Finding a crystal with a chosen change in volume per atom among point defects in crystals that contain hafnium

The search covers 11 point defects in crystals that contain hafnium. Its aim is a change in volume per atom of 3.341 %, within 0.200 %. Each step is one calculation with PBEsol in Quantum ESPRESSO.

Earlier calculations give the distance to the site's neighbours of each candidate. The table lists these values.

```
candidate	crystal structure	defect	mean distance to neighbours (Å)
Zr3HfN4	P-3m1	5.56% Ti	2.22
Hf5C2N3	R-3m	P-doped, cell of 30 atoms	2.45
Hf5Al2C3	R-3m	20% Nb	2.21
HfN	rock salt	Se-doped, cell of 32 atoms	2.49
Hf2TiCN2	P3m1	Si-doped, cell of 24 atoms	2.40
Hf3VN4	R-3m	16.7% Zr	2.25
HfTi2O6	C2	Zr-doped, cell of 36 atoms	1.95
Zr3HfO8	P-4m2	8.33% Y	2.24
HfTaC2	P4/mmm	F-doped, cell of 32 atoms	2.45
ZrHfSi2O8	I-4m2	Al-doped, cell of 36 atoms	1.73
Hf8C5	R-3m	3.12% Zr	2.27
```

This search draws on earlier results for point defects in crystals that contain hafnium. In those, the change in volume per atom was mostly larger when the distance to the site's neighbours was larger. The next candidate is chosen accordingly. For Hf5Al2C3 with 20% Nb, the first candidate, the change in volume per atom is -2.705 %. The value is too low. The search moves to a larger distance to the site's neighbours. For P-doped Hf5C2N3, with 2.45 Å, the result is 3.307 %. This crystal meets the target of 3.341 %. The search ends here.